The density of states near the Fermi level of Mn3Pt2W3 (P-6m2) should come to 0.91 states/eV per atom, give or take 0.01 states/eV per atom. We vary the biaxial strain in the (11-20) plane and compute the density of states near the Fermi level with LDA in GPAW. The structures were relaxed beforehand with PBEsol. The available settings are -3, -1.5, 0, +1.5 and +3 %. No other settings can be run.

Starting at +1.5 % yields 0.96 states/eV per atom.

The result is above the target. A single run cannot tell the direction, so the next one is at +3 %. It gives 0.97 states/eV per atom.

This step moved away from the target. A run at −1.5 %, on the opposite side, gives 0.91 states/eV per atom.

That is close enough to 0.91 states/eV per atom. The search stops after three runs.